# Crystals of space group P6_3mc: selection by mean nearest-neighbour distance

Question: which of 11 crystals of space group P6_3mc has a mean nearest-neighbour distance of 2.56 Å, within 0.03 Å? The mean nearest-neighbour distance is calculated with SevenNet-l3i5 in SevenNet 0.13.0, one candidate at a time.

Candidates and their known mean atomic mass:

| candidate | mean atomic mass (u) |
|---|---|
| TaSiC2 | 58 |
| Al2InN3 | 35 |
| RuMoCN | 56 |
| Cd3Te2Se | 112 |
| ZrSiC2 | 36 |
| Mg2SeS | 40 |
| TaGaC2 | 69 |
| TiSiO4 | 23 |
| HfC | 95 |
| MoSiC2 | 37 |
| VAlO4 | 24 |

Among crystals of space group P6_3mc, a higher mean atomic mass mostly goes with a larger mean nearest-neighbour distance, according to earlier results. The choice of the next candidate follows this trend. The search begins with Cd3Te2Se, for which the calculated mean nearest-neighbour distance is 2.78 Å. The result is too high. TaGaC2, with a lower mean atomic mass of 69 u, follows and gives 2.03 Å. By a linear estimate, the target corresponds to a mean atomic mass of roughly 99 u. Of those left, HfC, at 95 u, is the closest and yields 2.22 Å. Search ended without a match. From the results obtained and the search rule, the wanted crystal should have a mean atomic mass between 95 u and 112 u. No untried candidate falls in this interval. Closest result: Cd3Te2Se, with 2.78 Å.